Target: a formation energy of −0.813 eV/atom, within 0.060 eV/atom, among 17 crystals of space group P3m1 that contain nitrogen. Candidates are run one by one with PET-OMAD-S in UPET 0.3.1. The volume per atom of each candidate, known from earlier calculations:

| candidate | volume per atom (Å³) |
|---|---|
| Ga2In4Sb5N | 29.1 |
| Ga3AsPN | 17.8 |
| B3P2N | 9.7 |
| GaAlN2 | 10.9 |
| Al3GaPN3 | 12.7 |
| ZrZnN2 | 12.0 |
| Y3Al2BN6 | 13.4 |
| HfTiTaN3 | 10.4 |
| HfZnN2 | 11.8 |
| YInN2 | 16.6 |
| GaIn2N3 | 14.1 |
| TiZnN2 | 10.4 |
| AlGa3P2N2 | 15.5 |
| ZrMoN2 | 10.9 |
| Al7BN8 | 9.9 |
| In3B3AsN5 | 12.0 |
| AlGa2In3N6 | 13.3 |

Earlier results show a pattern for crystals of space group P3m1 that contain nitrogen. Those with a larger volume per atom mostly also have a higher formation energy, which guides the next pick. HfZnN2 is run first and yields −1.115 eV/atom. The result falls short, so the search moves to a larger volume per atom: GaIn2N3 (14.1 Å³) yields −0.145 eV/atom. A straight line through the last two results puts the target at a volume per atom of about 12.5 Å³. Of those left, Al3GaPN3 comes nearest (12.7 Å³) and gives −0.839 eV/atom. This crystal is the one looked for, found after three runs.